**The density of ScGe4Bi3Te10 (Pm) as a function of biaxial strain in the (001) plane**

The study seeks the biaxial strain in the (001) plane at which ScGe4Bi3Te10 (Pm) has a density of 6.250 g/cm³, within 0.010 g/cm³. We run r2SCAN in VASP to find it. Runs are available at -0.75, 0, +0.75 and +1.5 % and at no other setting.

We start at -0.75 % and obtain 6.391 g/cm³. The value so far is too high. Since stretching a crystal usually lowers its density, the search moves to +0.75 %, which gives 6.251 g/cm³. This is within the tolerance, so the search ends.